We look for the biaxial strain in its plane that gives BSb (single layer) an ionisation energy of 4.757 eV, within 0.008 eV. Each run is an r2SCAN calculation in GPAW. The available settings are -1, 0, +1 and +2 %. No other values can be used.

The first run is at 0 %. It gives 4.657 eV. This is too low. One run does not show which way to go. So we make a second run at -1 %. It gives 4.602 eV. A linear estimate from the last two runs gives about +1.8 %. The nearest setting available is +2 %. There we get 4.758 eV. This lies within the tolerance. The search took three runs.

For reference, the table below lists the runs in the order in which they were carried out.

| strain (%) | ionisation energy (eV) |
|---|---|
| 0 | 4.657 |
| -1 | 4.602 |
| 2 | 4.758 |